**Determination of the biaxial strain in the (0001) plane that yields a target in-plane stress in SiO2 (P6_222)**

The question addressed here is at which biaxial strain in the (0001) plane the in-plane stress of SiO2 (P6_222) reaches -1.585 GPa, within 0.300 GPa. It is answered by PBEsol calculations in the unnamed code. Only the settings -2.4, -1.2, +1.2 and +2.4 % are accessible to the calculations.

A first calculation at -2.4 % gives -3.361 GPa. The current value is too low. It is known that more stretching needs more tensile stress. The search therefore moves to +1.2 %, which yields 1.694 GPa. From a linear estimate based on the last two runs, the target lies at about -1.1 %. The next run is therefore made at -1.2 %, the nearest available setting, and gives -1.690 GPa. The target, -1.585 GPa, is thus reached within the tolerance after three runs.